Which of 10 crystals that contain tellurium has a minimum direct gap of 6.2 eV, within 0.1 eV? To answer this, the minimum direct gap is computed with G0W0@PBEsol, using VASP, for one candidate at a time. The crystal structures were relaxed beforehand with a different method, PBE. Before the search, the mean atomic mass of all candidates is known. The values are given below.

| candidate | mean atomic mass (u) |
|---|---|
| MgZnTe2 (P-4m2) | 86.2 |
| La2TeO2 (I4/mmm) | 87.5 |
| BeTe (zinc blende) | 68.3 |
| Mg4Te3S (P-4m2) | 64.0 |
| Y2MgTe4 (P-6m2) | 101.8 |
| La2ZnP2Te (P-6m2) | 88.8 |
| KLaTeS (R3m) | 84.4 |
| La2TeO6 (R-3) | 55.7 |
| Y2TeO2 (I4/mmm) | 67.5 |
| ZnCdTe2 (P3m1) | 108.2 |

Earlier results for crystals that contain tellurium show that those with a higher mean atomic mass mostly have a smaller minimum direct gap. This guides the choice of candidates.

The first calculation is made for MgZnTe2 and yields 2.4 eV. The value falls short of the target. The next choice is La2TeO6, which has a lower mean atomic mass of 55.7 u, and the calculation gives 6.2 eV. Since this result is within the tolerance of the target value, the search among the candidates is complete.